For GeSn5N8 (F-43m), the task is to tune the strain along [001] under uniaxial stress until the uniaxial stress is −6.1 GPa to within 0.7 GPa. The calculations were done with r2SCAN in VASP. Only -3, -1.5, +1.5 and +3 % are available as settings for the runs, so intermediate values can't be checked directly.

The first setting tried is +3 %, which gives 6.5 GPa. As the value is too high and more stretching needs more tensile stress, the search shifts to −1.5 %. That run gave −3.3 GPa. A straight-line fit to the last two runs points to about −2.8 %. The nearest setting is −3 %, with a result of −6.5 GPa. Good enough, as it's inside the tolerance, and the search ends there.

Here are all the runs described above, in the order I ran them:

| strain (%) | uniaxial stress (GPa) |
|---|---|
| 3 | 6.5 |
| −1.5 | −3.3 |
| −3 | −6.5 |